**Screening crystals that contain nitrogen for a target band gap**

Using VASP with PBEsol, candidates from 13 crystals that contain nitrogen are calculated one by one until one has a band gap of 3.644 eV within 0.090 eV. Relaxation of the structures had been done with PBE ahead of these runs.

Known values of mean atomic mass for the candidates are as follows.

| candidate | structure | mean atomic mass (u) |
|---|---|---|
| SiGeN2O | Cc | 29 |
| Nb2CrWN2 | P4mm | 75 |
| YAlGaN3 | Cm | 38 |
| Lu2YN3 | Immm | 80 |
| Y2Sc3AlIn2N8 | Pmm2 | 43 |
| TiNbCN | P4/mmm | 42 |
| Nb2CN | Imma | 53 |
| WMoN2 | P3m1 | 77 |
| Sc2InN3 | C2/m | 41 |
| Nb4CN3 | C2/m | 53 |
| Zr3SiGe2N8 | C2 | 40 |
| TiTa2Nb2N5 | R3m | 67 |
| AlIn3N4 | Pm | 53 |

For crystals that contain nitrogen, a higher mean atomic mass has mostly gone with a smaller band gap in earlier results. The choice is guided by that.

First up: YAlGaN3, with a band gap of 2.334 eV.

Too low. Turning to a lower mean atomic mass, the next candidate is SiGeN2O (29 u), which gives 3.596 eV.

This is the crystal that was looked for. It meets 3.644 eV, and the search needed two runs.